Using SIESTA 5.4.2 with PBE+SOC, candidates from 12 crystals with the rock-salt structure are calculated one by one until the maximum zone-centre phonon frequency without LO shift matches 105.5 cm⁻¹ within 10.0 cm⁻¹.

Each candidate's mean atomic mass is given below. It does not need to be calculated:

| candidate | mean atomic mass (u) |
|---|---|
| NaBr | 51.4 |
| RbF | 52.2 |
| SrO | 51.8 |
| LiCl | 21.2 |
| NaCl | 29.2 |
| NaH | 12.0 |
| CsF | 76.0 |
| AgCl | 71.7 |
| MgO | 20.2 |
| KF | 29.0 |
| CsCl | 84.2 |
| NaF | 21.0 |

To pick the next candidate, we use a trend seen in earlier results for crystals with the rock-salt structure: a higher mean atomic mass mostly comes with a lower maximum zone-centre phonon frequency without LO shift.

1. As a first candidate, SrO gives 207.9 cm⁻¹.
2. Too high. A higher mean atomic mass is needed, so AgCl (71.7 u) is next, giving 98.7 cm⁻¹.

That is within the tolerance, so this crystal is the answer, found after two runs.